A target mean nearest-neighbour distance among crystals that contain aluminium

We seek a crystal among 14 crystals that contain aluminium with a mean nearest-neighbour distance of 2.639 Å, within 0.020 Å. The mean nearest-neighbour distance is computed for one candidate at a time. The calculations use PBEsol in VASP.

The following table shows the mean atomic mass for each candidate. These values are known in advance.

```
candidate      structure  mean atomic mass (u)
Al8CoPtRh4Ru2       I4mm                    68
AlFeCo3Pd3         P-4m2                    72
Al2CuRh             C2/m                    55
Al2CuPd            P-3m1                    56
Zn2AlCuS4          I-42m                    44
Ti2MnAl2FePt2      P-4m2                    81
CaMgAlAgS4           I-4                    41
Al2In4Sb2AsP3         Cm                    77
TiTa4Al18W          Cmmm                    60
AlGa4Sb5            Imm2                    91
Al4TeSeO4           Cmmm                    38
Al5Ga3As8             Cm                    59
AlGa2SbN4             Pm                    43
AlIn4Sb2As3          R3m                    95
```

We limit the rule to crystals that contain aluminium. For these, earlier results show that a higher mean atomic mass mostly means a larger mean nearest-neighbour distance. The next candidate is chosen accordingly.

The first calculation is for AlFeCo3Pd3. It yields 2.570 Å.

The result lies below the target. So we move to a higher mean atomic mass. Al2In4Sb2AsP3, with 77 u, gives 2.517 Å.

Al2In4Sb2AsP3 did not behave as expected. Its value moved away from the target. The mean atomic mass alone does not decide the result. We continue. To bring the value up, the next pick had a higher mean atomic mass. It was AlGa4Sb5, whose mean atomic mass was 91 u, and the result was 2.648 Å.

This matches the target of 2.639 Å. The crystal sought is found after three runs.